Tuning the density of SiC (P6_3mc) by pressure

Target: density of SiC (P6_3mc) equal to 3.23 g/cm³, tolerance 0.01 g/cm³. Variable: pressure. Method: Vashishta. Program: LAMMPS. Runs are available only at the following settings: 0, 3, 6 and 9 GPa.

The initial calculation at 6 GPa yields 3.32 g/cm³.

Because pressure raises the density, and the value obtained so far is too high, the search moves to 3 GPa. This run gives 3.28 g/cm³.

A straight line through the last two runs reaches the target at about -0.7 GPa. The nearest available setting is 0 GPa, which gives 3.23 g/cm³.

This is within the tolerance, and the search ends.